Calculations with PBEsol in Quantum ESPRESSO are used to find out at which share of Ge replaced by Si the lattice parameter c of MgGeSe3 (R3c) equals 17.6191 Å, to within 0.0300 Å. Calculations are possible at 0, 25, 50, 75 and 100 %. Settings in between these values are not covered.

Starting at 50 %, the calculation returns 17.4690 Å. The result lies below the target. With only one run, the direction is not yet known, so the next run is placed at 0 %. It gives 17.7385 Å. A linear estimate from the last two results places the target near 22 %. The next run is therefore at 25 %, the closest setting available, and it gives 17.6019 Å. With this result inside the tolerance, the workflow stops, having used three runs in total.